Aim: find which of 13 films with (11-20) faces reaches an electron affinity of 3.225 eV, give or take 0.090 eV. Method HSE06@PBE, program GPAW 26.7.0, one crystal at a time. Before these calculations I had relaxed all crystal structures with PBEsol. From earlier calculations I already have the band gap of each candidate:

```
candidate,crystal structure,film,band gap (eV)
NaInS2(11-20),R-3m,3.8 Å,3.54
LiInAsCl(11-20),R3m,8.4 Å,2.33
NaInSe2(11-20),R-3m,7.9 Å,2.65
CaSb2O6(11-20),P-31m,7.9 Å,3.43
SrCdF4(11-20),R-3m,7.9 Å,6.13
CdPbSe2(11-20),R-3m,6.2 Å,0.80
Si3SnC4(11-20),P3m1,8.0 Å,1.02
NaYSO(11-20),P3m1,4.2 Å,3.80
MgZn2Te3(11-20),P3m1,8.7 Å,2.84
ZnSiN2(11-20),R3m,4.6 Å,2.36
MgCdS2(11-20),P3m1,6.1 Å,3.57
MgZnSe2(11-20),R3m,6.1 Å,3.23
AlInAs2(11-20),R3m,6.2 Å,0.93
```

My choice follows earlier results for films with (11-20) faces, in which a larger band gap mostly came with a smaller electron affinity.

The first crystal I calculate is LiInAsCl(11-20), with an electron affinity of 3.347 eV. Too high. I switch to a larger band gap, choosing NaInSe2(11-20) at 2.65 eV: 3.376 eV. The result for NaInSe2(11-20) moved away from the target, against the rule of thumb, so band gap is not all that counts. I carry on. Since the value is too high, I pick MgZnSe2(11-20), whose band gap is larger at 3.23 eV. Result: 3.239 eV. This is the crystal sought. Search finished after three runs.